Search over thickness of a hydrogen-capped film with (110) faces for a chosen band gap of SnC (zinc blende)

Target: a band gap of 2.9 eV for SnC (zinc blende), within 0.1 eV. Calculations with PBE in Quantum ESPRESSO 7.5 search over thickness of a hydrogen-capped film with (110) faces. The search is limited to runs at 3.6, 5.4, 7.2 and 9 Å.

At 7.2 Å, the result is 2.1 eV. Too low so far. With a single run the direction is unknown, so 5.4 Å is tried next: 2.4 eV. Going further in the same direction, to 3.6 Å, gives 2.9 eV. That is close enough to 2.9 eV, within tolerance, so no further run is made.